At which pressure does the mean nearest-neighbour distance of MoSbBr (P-6m2) reach 2.6834 Å, within 0.0007 Å? This is answered with LDA calculations in CP2K. The available settings are limited to 0, 1, 2 and 3 GPa.

First run, at 0 GPa: 2.6980 Å.
Current result: too high. Because pressure usually brings the atoms closer together, the search moves to 1 GPa. Result: 2.6930 Å.
A straight line through the last two runs reaches the target at about 2.9 GPa. The nearest available setting, 3 GPa, gives 2.6838 Å.
The target is 2.6834 Å, and this result is within tolerance. The search ends after three runs.